## Tuning the volume per atom of AlIn2BN4 (I-4) by biaxial strain in the (001) plane

Calculations with PBEsol, run in VASP, were set up to find the biaxial strain in the (001) plane at which the volume per atom of AlIn2BN4 (I-4) reached 11.20 Å³, give or take 0.02 Å³. Only a fixed set of settings was available for the simulations: -2, -1, 0, +1 and +2 %.

The initial run was made at 0 % and gave 11.11 Å³. The value so far was too low. Since stretching a crystal usually gives it more volume, the next run used +2 %, which gave 11.26 Å³.

According to a linear estimate from the last two points, the target lay at about +1.2 %. The run at +1 %, the nearest setting, gave 11.19 Å³. The search stopped at +1 %, where the value of 11.19 Å³ met the target. It had taken three runs.